We searched for the biaxial strain in the (100) plane that brought the volume per atom of Co5Ru (Amm2) to 11.3 Å³, to within 0.1 Å³, using PBEsol calculations in VASP 6.6.1. Only a fixed set of settings was available for the simulations: -3, -1.5, 0, +1.5 and +3 %.

At 0 %, the starting point, the result was 10.8 Å³.

The value so far was too low. Since stretching a crystal usually gives it more volume, the next run used +1.5 %, which gave 11.0 Å³.

Drawing a straight line through the two latest results suggested about +3.8 %. The nearest setting, +3 %, gave 11.3 Å³.

This result fell within the tolerance, so no further runs were needed. In all, the search took three runs.

Each run mentioned above is listed here in the order in which it was done.

```
strain (%),volume per atom (Å³)
0,10.8
1.5,11.0
3,11.3
```